The strain along [110] under uniaxial stress at which the mean nearest-neighbour distance of C (diamond) attains 1.5426 Å, to within 0.0005 Å, is to be determined. For this purpose, calculations are carried out with SevenNet-0 using SevenNet 0.13.0. The settings open to calculation are restricted to -1.5, -1, -0.5 and 0 %.

A value of 1.5464 Å results from the first run, at 0 %. Because the current result is too high and stretching a crystal usually moves its atoms apart, the search proceeds to -1 %. The value found there is 1.5391 Å. A linear estimate from the last two runs places the target at about -0.52 %. The run is therefore made at -0.5 %, the nearest available setting, and yields 1.5427 Å. This is within the tolerance, and the search ends.

The complete set of runs discussed above is given in the table that follows, arranged in the order of execution.

| strain (%) | mean nearest-neighbour distance (Å) |
|---|---|
| 0 | 1.5464 |
| -1 | 1.5391 |
| -0.5 | 1.5427 |